The aim was a mean nearest-neighbour distance of 2.099 Å for Sr2TaFeO6 (P4/mmm), with a tolerance of 0.002 Å, reached by varying the biaxial strain in the (001) plane. All runs were done in Quantum ESPRESSO at the PBEsol level. Runs were available for 0, +1, +2 and +3 %, and only for these.

The first run, at +3 %, gave 2.115 Å. +1 % was run next and gave 2.102 Å. It lay on the side indicated by physics, since stretching a crystal usually moves its atoms apart and the value so far had been too high.

Since the last step had not gone far enough, the search continued to 0 %. The result was 2.093 Å. The search ended without a setting within the tolerance. Settings 0 % and +1 %, which were neighbours, gave results on either side of 2.099 Å. +1 % came closest with 2.102 Å. Linear interpolation between them placed the target at about +0.7 %.